**Selection by mean nearest-neighbour distance within a set of crystals of four elements**

The aim was to find, among 14 crystals of four elements, a crystal whose mean nearest-neighbour distance equals 2.042 Å to within 0.040 Å. Each candidate was calculated in turn using MACE-MPA-0+D3(BJ) in MACE 0.3.16. The mean atomic mass, which is already known for every candidate, is listed below.

```
candidate,structure,mean atomic mass (u)
ZnCdTeSe,P3m1,96.1
Ca2TaBiO6,P2_1/c,56.6
Sc2Al2InN5,I4/mmm,32.9
CsBaBr2Cl,P4/mmm,93.1
YSc4In2N7,Cm,42.6
LiInI2Br2,P2/m,89.2
ScZnAlO4,R3m,28.8
AlGaCu2S4,I-4,44.0
SiGeSn2O8,C2,38.8
Al4SbAs2P,P3m1,51.3
SrAgPO4,Cmcm,41.5
YScAl2O6,Imm2,28.4
In6SbAs4P,Cm,95.1
W2MoSe2S4,Cm,83.3
```

Among crystals of four elements, earlier results show that a higher mean atomic mass generally goes with a larger mean nearest-neighbour distance. This trend guided the choice of candidates.

The search started with AlGaCu2S4, yielding 2.272 Å. Since the value was too high, ScZnAlO4 was calculated next, its mean atomic mass of 28.8 u being lower. The result was 1.969 Å. A straight line through the last two results places the target at a mean atomic mass of about 32.5 u. Of the remaining candidates, Sc2Al2InN5 (32.9 u) comes closest, and it gave 2.015 Å. This crystal thus satisfies the target of 2.042 Å and concludes the search.